Search among crystals that contain oxygen for a given Debye temperature

Aim: to find which of 10 crystals that contain oxygen has a Debye temperature of 478.69 K, within 10.00 K. The Debye temperature is calculated with MACE-MPA-0 in MACE, one candidate at a time. The mean atomic mass of each candidate is already known and is listed below.

```
candidate,structure,mean atomic mass (u)
LuBiO3,P3m1,86.4
HfZn2O4,spinel,53.3
SrZrAl2O6,P4/mmm,32.9
ZnO,zinc blende,40.7
Sr2VBiO6,P4/mmm,53.1
SiO2,P4_12_12,20.0
MgZn2HgO4,Pm,52.5
BaSrNb2O6,P4/mmm,50.7
GaInO3,R3c,46.5
Li4TaNbVBiO12,R3,37.7
```

Among crystals that contain oxygen, earlier calculations indicate that a higher mean atomic mass usually goes with a lower Debye temperature, and the search is guided accordingly.

1. The first candidate is SiO2, and its Debye temperature comes out at 555.21 K.
2. The result exceeds the target. The next candidate therefore has a higher mean atomic mass: SrZrAl2O6 (32.9 u), which gives 733.75 K.
3. The result for SrZrAl2O6 moved away from the target, contrary to the working rule, so the mean atomic mass is not all that counts. The search continues. Since the value lies above the target, HfZn2O4 is chosen for its higher mean atomic mass of 53.3 u. Its result is 363.79 K.
4. The last two results, taken on a straight line, point to a mean atomic mass of about 47.0 u. The next candidate is therefore GaInO3 (46.5 u), giving 481.26 K.

The result matches the target of 478.69 K, so this crystal is the one looked for, found after four runs.